To find which of 11 crystals of space group R-3 reaches a band gap of 4.91 eV (within 0.20 eV), candidates were run one by one with LDA in GPAW 26.7.0. For each candidate, the formation energy is already known from earlier calculations:

| candidate | formation energy (eV/atom) |
|---|---|
| SiPbF6 | −3.071 |
| LuAlO3 | −3.541 |
| SiGe3O8 | −2.069 |
| MgGeO3 | −2.505 |
| MgGeSe3 | −0.529 |
| ZnGeO3 | −1.916 |
| FeCoC2O6 | −1.358 |
| Ti3SiO8 | −3.097 |
| MgTiB2O6 | −3.011 |
| Ga2O3 | −2.114 |
| MgHfB2O6 | −3.158 |

Within crystals of space group R-3, the formation energy and the band gap have tended to move in opposite directions: those with a higher formation energy mostly have a smaller band gap. This informs the choice.

A first calculation for Ga2O3 returns 2.72 eV.

Too low. Moving to a lower formation energy, the next candidate is MgHfB2O6 (−3.158 eV/atom), which gives 4.86 eV.

That matches the target of 4.91 eV, and the search ends after two runs.